Among 12 films with (11-20) faces, I'm looking for one whose electron affinity comes to 3.78 eV, within 0.05 eV. Method: PBE+D3(BJ) in VASP 6.6.1, one candidate per run. The geometries used here were relaxed with PBEsol first. From earlier calculations, the band gap of each candidate is already known:

| candidate | crystal structure | film | band gap (eV) |
|---|---|---|---|
| Al2SbP(11-20) | P3m1 | 6.1 Å | 0.5 |
| Cd2PCl(11-20) | P3m1 | 8.6 Å | 0.9 |
| Mg2Zn3S5(11-20) | R3m | 7.7 Å | 2.9 |
| K2Be2AsP(11-20) | P-6m2 | 7.6 Å | 1.6 |
| GaP(11-20) | wurtzite | 7.7 Å | 1.7 |
| CdTe(11-20) | wurtzite | 9.2 Å | 1.7 |
| SiSn3(11-20) | P3m1 | 8.8 Å, H-capped | 1.2 |
| AlInAsP(11-20) | P3m1 | 6.1 Å | 1.1 |
| AlGa2As3(11-20) | P3m1 | 10.1 Å | 0.7 |
| ZnSnSbAs(11-20) | R3m | 10.6 Å | 0.4 |
| GaIn2Sb3(11-20) | P3m1 | 9.0 Å | 0.7 |
| Zn3Cd2S5(11-20) | R3m | 5.9 Å | 2.3 |

Earlier results for films with (11-20) faces show that those with a larger band gap mostly have a smaller electron affinity. That guides which candidate to try.

1. Mg2Zn3S5(11-20) goes first and comes out at 3.30 eV.
2. The result is below the target, so the next candidate should have a smaller band gap. Zn3Cd2S5(11-20) has 2.3 eV and comes out at 3.75 eV.

That is the one. Finished after two runs.